## Target band gap among crystals that contain arsenic

Which of 10 crystals that contain arsenic has a band gap of 6.377 eV, within 0.100 eV? Candidates are calculated one at a time with Hartree-Fock in VASP 6.6.1. The structures were not relaxed with the method used here but with r2SCAN. The table gives the known mean atomic mass for every candidate.

\begin{tabular}{lrr}
\hline
candidate & structure & mean atomic mass (u) \\
\hline
Al5AsP4 & Imm2 & 33 \\
Cd2GeSnAs4 & I-4 & 89 \\
Ga3AsP2 & I-4m2 & 58 \\
In5AsP4 & Imm2 & 77 \\
LuScAs2O8 & I-4m2 & 41 \\
In3AsP2 & I-4m2 & 80 \\
Al3AsP2 & I-4m2 & 36 \\
Ga5AsP4 & Imm2 & 55 \\
CuAsN2 & I-42d & 42 \\
CdGeAs2 & I-42d & 84 \\
\hline
\end{tabular}

Earlier results for crystals that contain arsenic show that those with a higher mean atomic mass mostly have a smaller band gap. This guides the choice among the candidates. The first calculation, for Al5AsP4, gives 7.676 eV. Since the value is too high, CuAsN2 is taken next for its higher mean atomic mass of 42 u. The result is 10.023 eV. The value for CuAsN2 went the wrong way. This shows that the mean atomic mass is not the only factor. Since the value is too high, In5AsP4 is taken next for its higher mean atomic mass of 77 u. The result is 6.576 eV. From a straight line through the last two results, the target lies at a mean atomic mass of about 79 u. The next candidate is In3AsP2, with 80 u. Its result is 6.489 eV. Too high a result calls for a higher mean atomic mass. The candidate CdGeAs2, at 84 u, gives 6.320 eV. This crystal meets the target within the tolerance. The search is complete.